### Searching for a wanted bulk modulus across crystals that contain sulfur

We have 16 crystals that contain sulfur, and we want to find one with a bulk modulus of 19.83 GPa, within 2.00 GPa. The bulk modulus is calculated with PET-OMat-S+D3(BJ) in UPET, one candidate at a time.

Here are the candidates together with their volumes per atom, taken from earlier calculations.

| candidate | structure | volume per atom (Å³) |
|---|---|---|
| MoSeS | R3m | 18.49 |
| InSbS | C2/m | 28.06 |
| Ga8Te2SeS5 | P3m1 | 23.80 |
| Hf3Se5S | Cm | 23.88 |
| GeSnS4 | I4_1/a | 23.60 |
| GaInS3 | Cc | 23.64 |
| CdHgS2 | P3m1 | 25.60 |
| Bi4SeS3Cl4 | Pm | 25.94 |
| Bi4Sb4TeSe5S6 | Pm | 26.53 |
| InS | P-6m2 | 26.16 |
| BiSbSe2S | Cm | 26.62 |
| Hf3Se2S4 | C2/m | 22.55 |
| GeSn2Se5S | Cm | 24.14 |
| Sb2As2Te3SeS2 | P-1 | 26.41 |
| Sb4SeS3I4 | Pm | 29.36 |
| ZnCd3S4 | Pmm2 | 23.62 |

Among crystals that contain sulfur, a larger volume per atom mostly goes together with a lower bulk modulus, as earlier results show. This gives us a useful hint for choosing the next candidate. We begin the search with BiSbSe2S. The result is 35.11 GPa. The result is above the target. Moving to a larger volume per atom leads to Sb4SeS3I4, whose volume per atom is 29.36 Å³. The calculation gives 21.35 GPa. This falls within the tolerance, so the search is complete after two runs, and this crystal is our answer.